Matching a target band gap within crystals of space group C2/m that contain oxygen

This entry searches 9 crystals of space group C2/m that contain oxygen for one whose band gap is 4.3 eV to within 0.1 eV. Candidates are calculated one after another with HSEsol, using the unnamed plane-wave code. The crystal structures used here had been relaxed beforehand with r2SCAN. What is known beforehand is the mean atomic mass of each candidate, as given below.

| candidate | mean atomic mass (u) |
|---|---|
| CdSn2O3 | 66.3 |
| GaInAu2O4 | 80.3 |
| MgZnO2 | 30.4 |
| ZrHfTi2O8 | 41.1 |
| Li2GaInO4 | 32.8 |
| GaInCu2O4 | 47.0 |
| GaInAg2O4 | 58.0 |
| ZrHfSi2O8 | 37.8 |
| ZrHfGe2O8 | 45.2 |

For crystals of space group C2/m that contain oxygen, earlier calculations indicate that where the mean atomic mass is higher, the band gap is mostly smaller. This trend steers the search. Starting with CdSn2O3, the calculation gives 1.8 eV. The value is too low, which points to a lower mean atomic mass. The next choice, Li2GaInO4 at 32.8 u, yields 4.5 eV. A straight line through the last two results puts the target at a mean atomic mass of about 35.3 u. Of the candidates left, ZrHfSi2O8 comes nearest, at 37.8 u, and gives 4.3 eV. This meets the target of 4.3 eV within the tolerance, so this crystal is the match, after three runs.